Screening films that contain chlorine for a target electron affinity

Using HSE06 in VASP, the electron affinity is calculated for candidates from 11 films that contain chlorine in turn until one lies within 0.10 eV of 1.09 eV. The calculations use geometries relaxed earlier with PBEsol.

For each candidate, the band gap from earlier calculations is given below.

| candidate | crystal structure | film | band gap (eV) |
|---|---|---|---|
| Ge4Cl(0001) | – | 13 Å, H-capped, Cl at the surface | 0.859 |
| CsCl(110) | rock salt | 9.8 Å | 5.422 |
| LiAgCl2(11-20) | R3m | 8.0 Å | 4.356 |
| SiGe2Cl(001) | – | 10 Å, H-capped, Cl at the surface | 1.467 |
| Cs2SnBrCl5(100) | I4mm | 14.8 Å | 3.645 |
| Rb2CdCl4(100) | I4/mmm | 13.0 Å | 4.519 |
| CsRbCl2(001) | – | 14 Å, Rb at the surface | 5.876 |
| Mg2AsCl(11-20) | R3m | 8.7 Å | 1.615 |
| GdCl3(0001) | P6_3/m | 8.1 Å | 6.349 |
| Li3ICl2(100) | I4/mmm | 3.9 Å | 4.412 |
| InAuCl2(001) | – | 9 Å, Au at the surface | 3.636 |

The candidates are films that contain chlorine. For such films that contain chlorine, earlier results link a larger band gap with a smaller electron affinity in most cases. The choice relies on this link. The first candidate is Li3ICl2(100), with an electron affinity of 1.70 eV. Since the value is above the target, a crystal with a larger band gap is chosen next. This is CsCl(110) (5.422 eV), which gives 1.04 eV. This is within the tolerance. The search ends after two runs with this crystal.